### Finding the strain along [111] under uniaxial stress that gives Mg3ZnO4 (Pm-3m) a chosen birefringence

We want the birefringence of Mg3ZnO4 (Pm-3m) at -0.0075, within 0.0010. Calculations with PBEsol in VASP tell us which strain along [111] under uniaxial stress achieves this. We restrict the search to -1.2, 0, +1.2 and +2.4 %, since these are the only settings at which a run is possible.

We begin at +2.4 %, which gives 0.0160.

Our first choice is the setting at one end of the range, and the result is too high. Only one side is left to search. We continue with 0 %, which gives 0.0000.

A straight line through the last two runs reaches the target at about -1.1 %. The nearest available setting is -1.2 %, which gives -0.0078.

With this value inside the tolerance, the search is complete after three runs.